Finding the share of Ni replaced by Pd that gives In2Ni4CuAg (Pm) a set volume per atom

The task: find the share of Ni replaced by Pd that gives In2Ni4CuAg (Pm) a volume per atom of 15.22 Å³, within 0.10 Å³. We calculate with r2SCAN in the unnamed plane-wave code. Our data set gives results at 0, 37.5, 62.5, 75 and 100 % only.

At 37.5 % the calculation gives 14.58 Å³. We fall short of the target. A second run at 62.5 % shows the direction. It gives 15.16 Å³. This is close enough. We end the search here.